## Which strain along the line at right angles to a shortest lattice vector under uniaxial stress brings GaTe (single layer) to the wanted electron affinity

To find the strain along the line at right angles to a shortest lattice vector under uniaxial stress at which the electron affinity of GaTe (single layer) comes to 3.937 eV (within 0.020 eV), I did a series of PBE calculations with GPAW. Runs are possible at 0, +1.5, +3 and +6 % and at no setting in between.

The first run, at 0 %, gave 3.871 eV. After the first result came back too low at an end of the range, the search could only go one way. +1.5 % was next in line and returned 3.934 eV. That was close enough, so the search ended after two runs.